## Tuning the volume per atom of Si4Ge4SnC (R3m) by pressure

This section describes a search for the pressure that brings the volume per atom of Si4Ge4SnC (R3m) to 20.000 Å³, with a tolerance of 0.050 Å³. All runs use PET-MAD-S 1.6 in UPET. No setting other than 0, 1, 2 and 4 GPa can be used in a run.

A first calculation at 4 GPa yields 19.484 Å³. The next setting is 1 GPa, since the value so far is too low and pressure lowers the volume per atom. The run with 1 GPa returns 20.138 Å³.

A linear estimate places the target at about 1.6 GPa. Since 2 GPa is the nearest setting available, the next run is made there, with a result of 19.907 Å³. Neither 1 GPa nor 2 GPa gives a result within the tolerance, although the target of 20.000 Å³ lies between their results and no setting exists between them. The nearest result is 19.907 Å³, obtained for 2 GPa. By straight-line interpolation, the target would be reached at about 1.6 GPa.